We search for the pressure that sets the lattice parameter a of YGa2 (P6/mmm) to 4.1238 Å within 0.0020 Å. Each run uses r2SCAN in VASP 6.6.1. Calculations are available only at 0, 1, 2 and 4 GPa.

We start at 0 GPa. This gives 4.1718 Å. The current result is too high. It is known that pressure usually shortens the lattice parameters. This points to 1 GPa, which yields 4.1582 Å. A linear estimate from the last two runs points to about 3.5 GPa. We run the closest available setting, 4 GPa. This yields 4.1239 Å. It matches 4.1238 Å within the tolerance. The search ends after three runs.